At which biaxial strain in the (110) plane does the volume per atom of BaTiO3 (cubic perovskite) come to 13.223 Å³, within 0.030 Å³? Calculations with rigid-ion Morse, run in LAMMPS 22 Jul 2025, are used to answer this. Calculations are possible at 0, +0.8, +1.6 and +2.4 % and at no other setting.

A first run at +1.6 % gives 13.123 Å³. So far the result is too low. It is known that stretching a crystal usually gives it more volume. The next setting was therefore +2.4 %, which gave 13.277 Å³. The search ends without a match. Between +1.6 % and +2.4 %, which are adjacent settings, the target of 13.223 Å³ is crossed, but neither result is within the tolerance. Closest: +2.4 %, giving 13.277 Å³. By linear interpolation, the target would be reached at about +2.12 %.